Which share of Te replaced by Se gives PtTe (R-3m) a volume per atom of 20.4 Å³, within 0.2 Å³? Runs with rev-vdW-DF2 in VASP settle the question. Calculations are available only at the following settings: 0, 12.5, 62.5, 87.5 and 100 %.

A first run is made at 12.5 %. It gives 22.8 Å³. The value is too high. With only one run the direction is unknown, so a second run follows at 87.5 %, giving 20.3 Å³. With this value inside the tolerance, the search is complete after two runs. Interpolation between the runs places exactly 20.4 Å³ at about 84.5 %.